The search covers 11 crystals of space group P-6m2 and looks for a volume per atom of 21.372 Å³ within 0.300 Å³. Each candidate is calculated in turn with PBE+D3(BJ) in the unnamed plane-wave code. The mean atomic mass of each candidate is already known:

| candidate | mean atomic mass (u) |
|---|---|
| ReTeSe | 131 |
| NbW3Se8 | 106 |
| TiTeS | 69 |
| ReMoTe2S2 | 100 |
| In2SeS | 85 |
| MoSnS4 | 57 |
| NbW2MoSe4S4 | 83 |
| ReMoP2Cl2 | 69 |
| W2TeSe3 | 122 |
| BP | 21 |
| TaSnTe2S2 | 103 |

The choice is guided by earlier results for crystals of space group P-6m2: a higher mean atomic mass there mostly comes with a larger volume per atom.

1. First, W2TeSe3 is calculated. Its volume per atom is 20.888 Å³.
2. This is too low, so the next candidate has a higher mean atomic mass: ReTeSe, with 131 u. It gives 21.559 Å³.

The crystal therefore meets the target 21.372 Å³, which completes the search.